For GdMgHgPt (F-43m), a lattice parameter a of 7.00 Å is wanted, within 0.01 Å. The pressure that gives it is found from MACE-MPA-0 calculations in MACE 0.3.16. Only the settings 0, 1.5, 3 and 4.5 GPa are available for runs.

The search is started at 3 GPa. The result is 6.92 Å. 1.5 GPa is chosen next. The reason is that the current value is too low and pressure usually shortens the lattice parameters. The run at 1.5 GPa gives 6.96 Å. The target is placed at about 0.0 GPa by a straight line through the last two runs. The run at 0 GPa, the nearest setting, gives 7.00 Å. With this, the tolerance is met after three runs. No further runs are made.